# Finding the biaxial strain in the (001) plane at which TaWMo2P4 (Pmm2) reaches a target in-plane stress

This section seeks the biaxial strain in the (001) plane that brings the in-plane stress of TaWMo2P4 (Pmm2) to 6.9 GPa, within 0.8 GPa. The calculations are done with r2SCAN in GPAW. Within this work, runs are possible at -1.6, -0.8, +0.8 and +1.6 % and at no other settings.

At +0.8 %, the first run yields 3.7 GPa. It is known that more stretching needs more tensile stress. With the present value too low, the next run therefore uses +1.6 %, which yields 7.2 GPa. With this value inside the tolerance, the search is complete after two runs. An interpolation between the runs puts exactly 6.9 GPa at about +1.531 %.